## The share of In replaced by Ga at which InS (single layer) reaches a target lattice parameter a

Calculations with PBEsol in GPAW 26.7.0 were used to find the share of In replaced by Ga at which InS (single layer) has a lattice parameter a of 3.77 Å, within 0.01 Å. No setting other than 0, 25, 50, 75 and 100 % is accessible to the calculations.

A first calculation at 100 % yielded 3.59 Å. At the end of the range, the first run fell short of the target. This leaves only settings on one side as candidates. We therefore turn to 50 %. It gives 3.70 Å. From the last two runs, a linear estimate puts the target at about 18 %. The run at the nearest setting, 25 %, yielded 3.77 Å. This meets the tolerance. In total, the search required three runs.